**GeSe (rock salt) with the pressure varied to match a required mean nearest-neighbour distance**

Task: find the pressure that gave GeSe (rock salt) a mean nearest-neighbour distance of 2.7774 Å, to within 0.0010 Å. The calculations were done with WC in Quantum ESPRESSO. The available settings were 0, 0.5, 1 and 2 GPa, and no calculations were made between or beyond them.

Starting at 0 GPa, we found 2.7845 Å. Given a value that was too high, and given that pressure usually brings the atoms closer together, the search moved to 1 GPa. The calculation returned 2.7712 Å. The linear estimate from the last two runs was about 0.53 GPa. The closest setting available was 0.5 GPa, and it gave 2.7778 Å. The value was within the tolerance of the target, which ended the search.